# Matching a wanted band gap within crystals that contain indium

Here 9 crystals that contain indium are checked one at a time for a band gap of 0.414 eV, to within 0.050 eV, using r2SCAN+D3(BJ) in VASP. Before the calculations, each structure was relaxed with PBEsol.

The mean atomic mass of each candidate is known in advance and listed here.

```
candidate,mean atomic mass (u)
In2SbAs (F-43m),106.6
GaInSb2 (Cm),107.0
AlIn4P5 (R3m),64.1
BaAl2In2 (Imm2),84.2
AlIn4As5 (R3m),86.1
Ga3InSb2P2 (Fmm2),78.7
AlIn4Sb5 (R3m),109.5
Al2In3As4P (Cm),72.9
Al2GaInSe5S (Pm),66.5
```

The choice is guided by earlier results for crystals that contain indium. There, crystals with a higher mean atomic mass mostly had a smaller band gap.

We start with GaInSb2 and get 0.000 eV. That is below the target. A crystal with a lower mean atomic mass should help, so AlIn4As5 (86.1 u) is next, giving 0.454 eV. This is the crystal we were looking for, so the search stops here.